The question is at which share of Zn replaced by Mg the mean nearest-neighbour distance of ZnSe (wurtzite) reaches 2.4742 Å, within 0.0060 Å. We answer it with PBEsol calculations in VASP. The settings we can actually compute are 0, 25, 50, 75 and 100 %, and no others.

We start at 0 % and get 2.4408 Å. The first run used a setting at the end of the range. Its result was too low. Only settings on one side remain. The next run uses 50 %. It gives 2.4757 Å. That is inside the tolerance. No further runs are needed.